## The mean nearest-neighbour distance of SnSeS (P3m1) as a function of pressure

At what pressure does the mean nearest-neighbour distance of SnSeS (P3m1) reach 2.6057 Å within 0.0010 Å? Runs with MACE-MPA-0+D3(BJ) in MACE 0.3.16 settle this. Calculations are available only at 0, 1, 2, 3 and 4 GPa, so the answer must be chosen from these settings.

The search begins at 0 GPa with a value of 2.6290 Å. It is known that pressure usually brings the atoms closer together. The present value is too high, so the search moves to 2 GPa and obtains 2.6151 Å. From a linear estimate based on the last two runs, the target should lie near 3.4 GPa. The run at 3 GPa, the nearest available setting, gives 2.6100 Å. A linear estimate places the target at about 3.8 GPa. At 4 GPa, the nearest available setting, the result is 2.6052 Å. The target of 2.6057 Å is thereby reached within the tolerance, after four runs in total.

The table that follows gives each run in turn, from first to last.

<table>
<tr><th>pressure (GPa)</th><th>mean nearest-neighbour distance (Å)</th></tr>
<tr><td>0</td><td>2.6290</td></tr>
<tr><td>2</td><td>2.6151</td></tr>
<tr><td>3</td><td>2.6100</td></tr>
<tr><td>4</td><td>2.6052</td></tr>
</table>